The task is to find the biaxial strain in the (010) plane that brings the volume per atom of SiCO4 (P2_1) to 10.90 Å³, within 0.02 Å³. Calculations with r2SCAN in GPAW 26.7.0 answer it. At present the workflow accepts just the settings 0, +0.8, +1.6 and +2.4 %.

At 0 %, the first calculation yields 10.58 Å³.
The result so far is too low. Since stretching a crystal usually gives it more volume, the search moves to +1.6 %, which gives 10.89 Å³.
This is within the tolerance, so the search ends.